## Worked example: a target formation energy among crystals of space group P4/mmm

Task: search 16 crystals of space group P4/mmm for a formation energy of -0.5747 eV/atom within 0.1000 eV/atom, running MACE-MPA-0 in MACE for one candidate at a time.

Start from mean nearest-neighbour distance, known for each candidate from earlier calculations.

```
candidate,mean nearest-neighbour distance (Å)
BaSr2Ta3O9,2.1988
La2YAlO6,2.1224
Co3Pt2W5,2.6429
Ta3Cr5,2.5964
NaEuGa6,3.0189
Ba2NbBiO6,2.2814
TaMoC2,2.2141
ZrHfO4,2.2083
TiNiSi2,2.5623
ZrCrN2,2.1843
AlCdNi6C2,2.0539
Ti4NiCu5,2.5927
Ta5Nb2Ru7,2.7273
Y2MgSnO6,2.0975
La2HgGeO6,2.1356
ScZrCu2,2.8117
```

For crystals of space group P4/mmm, earlier results show that those with a larger mean nearest-neighbour distance mostly have a higher formation energy, so the choice follows mean nearest-neighbour distance.

1. We start with ZrHfO4: -3.5544 eV/atom.
2. The result is below the target, so we move to a larger mean nearest-neighbour distance and take ScZrCu2, at 2.8117 Å. Result: -0.1874 eV/atom.
3. A linear estimate places the target at about 2.7423 Å in mean nearest-neighbour distance. Of the remaining crystals, Ta5Nb2Ru7 (2.7273 Å) is nearest. Result: -0.2919 eV/atom.
4. The last two results, on a straight line, meet the target at a mean nearest-neighbour distance of about 2.4989 Å. Nearest among those left: TiNiSi2, 2.5623 Å, giving -0.5433 eV/atom.

This is the crystal sought, found after four runs.